# Picking a candidate from crystals that contain indium by shear modulus

Among 16 crystals that contain indium, we want one whose shear modulus is 116.8 GPa, within 4.0 GPa. The shear modulus is calculated for each candidate in turn, with PET-MAD-S 1.6 in UPET.

From earlier calculations, the candidates have the following values of volume per atom:

```
candidate       structure  volume per atom (Å³)
Y2ScInN4              R3m                13.296
Sc3Ga2InN6             C2                10.899
Y5InN6               C2/m                14.429
InCuSeS               P-4                22.824
In4Sb2AsP            P222                30.796
Al2GaIn5Sb2As6         Pm                27.736
InAg2Au            P4/mmm                18.515
ScAl4InN6            C2/m                 9.531
Ba4Mg2In2SiGe3       Fmm2                31.098
GaIn5P6                Cm                24.737
AlInAs2              P3m1                25.586
TiInN2             P4/nmm                11.200
ScInN2                P-1                11.943
Al2GaInP4              Pm                21.692
Ga2In3As2P3          Imm2                24.425
Al2GaInSe6             R3                21.991
```

Earlier results for crystals that contain indium show that a larger volume per atom mostly goes with a lower shear modulus. We use that to guide the choice.

The first candidate is Ga2In3As2P3, and its shear modulus comes out at 35.2 GPa. Below target, so on to ScInN2, where the volume per atom is smaller (11.943 Å³). It gives 118.7 GPa. This is the crystal we were looking for, so the search stops after two runs.